Which value of the biaxial strain in the (0001) plane gives TcN (NiAs type) the wanted density

This section finds the biaxial strain in the (0001) plane that gives TcN (NiAs type) a density of 9.370 g/cm³, within 0.010 g/cm³. All runs used CHGNet 0.3.0 as implemented in the chgnet package. Only -1.2, 0, +1.2 and +2.4 % are available as settings for the runs.

We started at 0 %. This gives 9.469 g/cm³.

The current result is too high. Because stretching a crystal usually lowers its density, the search moved to +2.4 %, which gave 9.279 g/cm³.

A straight line through the last two runs points to about +1.3 %. The run at +1.2 %, the nearest setting, gives 9.365 g/cm³.

The result is close enough to 9.370 g/cm³, so no further runs were needed.